**Screening crystals of space group P4mm that contain oxygen for a target band gap**

Task: find which of 8 crystals of space group P4mm that contain oxygen has a band gap of 3.396 eV, within 0.050 eV. Band gap is calculated one candidate at a time with G0W0@PBE in ABINIT 10.8.3. Before the calculations, each structure was relaxed with LDA.

Candidates and their mean atomic mass, known beforehand:

```json
[
  {"candidate": "MgZrO3", "mean atomic mass (u)": 33},
  {"candidate": "SnPbO3", "mean atomic mass (u)": 75},
  {"candidate": "CaTiO3", "mean atomic mass (u)": 27},
  {"candidate": "SrTiO3", "mean atomic mass (u)": 37},
  {"candidate": "MgHfO3", "mean atomic mass (u)": 50},
  {"candidate": "MgSnO3", "mean atomic mass (u)": 38},
  {"candidate": "BaTiO3", "mean atomic mass (u)": 47},
  {"candidate": "MgTiO3", "mean atomic mass (u)": 24}
]
```

For crystals of space group P4mm that contain oxygen, earlier results link a higher mean atomic mass to a smaller band gap in most cases. This trend guides which candidate comes next.

SnPbO3 is calculated first and gives 2.889 eV.

MgHfO3 follows, chosen for its lower mean atomic mass of 50 u. Result: 3.378 eV.

The result lies within the tolerance, so the search stops at this crystal.